### Which of the films with (100) faces has the desired density of states near the Fermi level?

The task is to find, among 11 films with (100) faces, a crystal with a density of states near the Fermi level of 0.603 states/eV per atom, give or take 0.010 states/eV per atom. Calculations with r2SCAN+D3(BJ)-ATM, carried out in the unnamed plane-wave code, are made for one candidate after another. Before the search begins, it helps to recall the mean nearest-neighbour distance of each candidate, which earlier calculations have already provided. These values are given in the following table.

| candidate | crystal structure | film | mean nearest-neighbour distance (Å) |
|---|---|---|---|
| ThGaSi(100) | I-4m2 | 8.3 Å | 2.64 |
| HfTiSi3Ge(100) | C2 | 6.5 Å | 2.54 |
| TiAl2(100) | Cmmm | 3.9 Å | 2.76 |
| ThCu2Si2(100) | I4/mmm | 8.2 Å | 2.49 |
| TiIrO4(100) | Cmmm | 12.7 Å | 1.91 |
| LaTiO3(100) | Pnma | 5.6 Å | 2.01 |
| Ti3MoSi2C6(100) | C2 | 9.7 Å | 1.90 |
| ZrPd7As2(100) | I4/mmm | 6.1 Å | 2.54 |
| Ti4O5(100) | I4/m | 13.3 Å | 2.00 |
| NbSiAs(100) | P4/nmm | 8.7 Å | 2.57 |
| ZrZnAgC2(100) | I-4m2 | 4.1 Å | 2.04 |

Since earlier results for films with (100) faces show that a larger mean nearest-neighbour distance mostly goes with a higher density of states near the Fermi level, the mean nearest-neighbour distance of each candidate serves as a guide in choosing which one to try. We start with Ti4O5(100), for which the calculation gives 0.347 states/eV per atom. Because the last value is too low, the next candidate should have a larger mean nearest-neighbour distance. ThGaSi(100), at 2.64 Å, is chosen and yields 0.569 states/eV per atom. The linear estimate based on the two most recent results is a mean nearest-neighbour distance of about 2.74 Å. TiAl2(100) comes closest among the remaining crystals, at 2.76 Å, and gives 0.673 states/eV per atom. The results gathered so far, read alongside the rule that steered the search, point to a mean nearest-neighbour distance somewhere between 2.64 Å and 2.76 Å for the crystal we are looking for. None of the remaining candidates lies in that range, so the search stops here. Of all the crystals computed, ThGaSi(100) came nearest, at 0.569 states/eV per atom.